# Which of the crystals that contain mercury has the effective hole mass we want?

We search 10 crystals that contain mercury for one with an effective hole mass of 0.462 mₑ, allowing 0.010 mₑ either way. Each candidate is calculated on its own, with LAK in VASP. Keep in mind that the structures were first relaxed with PBEsol, and only then were the values calculated with another method.

Earlier calculations give us the minimum direct gap of every candidate, listed here:

```
candidate    structure  minimum direct gap (eV)
Cd5HgSeS5         P3m1                      1.2
HgPbSe2           P3m1                      1.0
ZnCdHgSe3         Imm2                      0.9
Zn4HgSe2S3         R3m                      1.7
HgGeSe2         Pmn2_1                      0.8
Cd5HgTe6          P3m1                      0.8
Cd5HgTeSe5        P3m1                      0.3
Mg3HgTe3S         Pmm2                      1.8
MgHg2S3         Pmn2_1                      0.9
Cd4Hg3Te6Se         Cm                      0.5
```

Earlier results tell us something useful about crystals that contain mercury: when the minimum direct gap is larger, the effective hole mass is mostly larger as well. This guides which candidate we pick.

For Cd5HgTe6, the first one we try, the effective hole mass is 0.203 mₑ. The value is below the target. We move to a larger minimum direct gap and pick Mg3HgTe3S, with 1.8 eV, which gives 0.462 mₑ. We have found our crystal, so the search is finished.